**Selecting a crystal by ionisation energy among films with (010) faces that contain sulfur**

Which of 13 films with (010) faces that contain sulfur has an ionisation energy of 5.956 eV, within 0.060 eV? The ionisation energy is calculated with HSE06 in VASP, one candidate at a time. Structures used here come from an earlier relaxation with PBEsol.

For the candidates, earlier calculations provide the band gap listed here.

| candidate | crystal structure | film | band gap (eV) |
|---|---|---|---|
| Hg2SeS(010) | Cm | 10.6 Å | 1.468 |
| CsSO2F(010) | Pnma | 12.6 Å | 5.859 |
| CuAgS(010) | Cmcm | 13.5 Å | 1.136 |
| Ag2GeS3(010) | Cmc2_1 | 10.4 Å | 2.048 |
| Sn2TeS(010) | Cm | 4.3 Å | 1.616 |
| Ge3TeSeS(010) | Cm | 5.9 Å | 0.864 |
| CdHg2Te2S(010) | – | 14 Å, S at the surface | 0.828 |
| SiSnSO3(010) | – | 9 Å, S at the surface | 2.178 |
| Cu2GeS3(010) | Cc | 16.7 Å | 1.406 |
| AlAgSeS(010) | Cc | 12.2 Å | 2.746 |
| Ge3Te2S(010) | Cm | 8.1 Å | 1.137 |
| SnS(010) | Pnma | 8.1 Å | 1.686 |
| Sb4Te3S3(010) | Cm | 8.2 Å | 1.431 |

In earlier results for films with (010) faces that contain sulfur, crystals with a larger band gap mostly show a higher ionisation energy, and the candidates are chosen accordingly.

The search begins with Cu2GeS3(010), which gives 5.779 eV. Since the result is too low, SnS(010) is chosen for its larger band gap (1.686 eV). It gives 5.498 eV. SnS(010) moved the result away from the target. Band gap is evidently not the only factor, and the search continues. AlAgSeS(010) follows, as its band gap of 2.746 eV is larger and the last result was too low. The result is 6.468 eV. Drawing a straight line through the last two results points to a band gap of about 2.186 eV. SiSnSO3(010), with 2.178 eV, is nearest among those left and gives 5.989 eV. That value lies within the tolerance, and the search among crystals ends here after four runs.